# The mean nearest-neighbour distance across crystals of space group P2 and the crystal closest to a target

Which of these 15 crystals of space group P2 has a mean nearest-neighbour distance of 1.937 Å, within 0.030 Å? We calculate the mean nearest-neighbour distance one candidate at a time with MACE-MPA-0+D3(BJ) in MACE.

The mean atomic mass of each candidate is already known and listed here.

```
candidate   mean atomic mass (u)
LuYTa2O8                   62.81
Sc2TaNbO8                  40.98
YScTaNbO8                  44.64
AlGa5SbAs5                 72.66
ZrTiCl8                    42.27
InCu3O2                    56.24
SnSiO4                     35.13
SiGeCO6                    23.19
Ga8As5P3                   64.08
Hg4TeSO8                   77.86
ZrHfSi2O8                  37.82
Ta2InBiSe8                109.79
HfSi2SnO8                  40.11
SiGeO4                     27.45
Y2TaSbO8                   50.71
```

Among crystals of space group P2, a higher mean atomic mass has mostly gone with a larger mean nearest-neighbour distance in earlier results. That guides which candidate we try.

1. We start with Ga8As5P3: 2.395 Å.
2. Since that is too high, we choose SiGeO4, with a lower mean atomic mass of 27.45 u, and obtain 1.665 Å.
3. A linear estimate through the last two points suggests a mean atomic mass near 41.10 u. Sc2TaNbO8, with 40.98 u, is the nearest candidate left, and it gives 1.959 Å.

That matches the target 1.937 Å within the tolerance, so this is the crystal we wanted.